**Screening crystals that contain titanium for a given maximum atomic spin moment**

We searched 8 crystals that contain titanium for a maximum atomic spin moment of 0.26 μB within 0.03 μB, calculating one candidate at a time with LDA in VASP. Structures were relaxed beforehand with PBEsol.

Earlier calculations give the density of states near the Fermi level of each candidate:

| candidate | DOS within 0.2 eV of the Fermi level (states/eV per atom) |
|---|---|
| TiVO4 (Cmmm) | 0.5 |
| TiNbO4 (R-3m) | 0.7 |
| TiCoGe (P-62m) | 0.9 |
| MgTi2 (P6_3/mmc) | 1.9 |
| TiNbO4 (I-4m2) | 0.7 |
| LiTiFePt (F-43m) | 1.0 |
| TiAu (Pmma) | 1.2 |
| TiBO3 (R-3c) | 0.7 |

Earlier results show that, for crystals that contain titanium, the maximum atomic spin moment is mostly smaller when the density of states near the Fermi level is higher. This guides which candidate comes next. First up is TiVO4: 0.86 μB. Since the value is too high, we pick TiAu with its higher density of states near the Fermi level (1.2 states/eV per atom) and obtain 0.26 μB. The target, 0.26 μB, is met within tolerance, so the search ends with this crystal after two runs.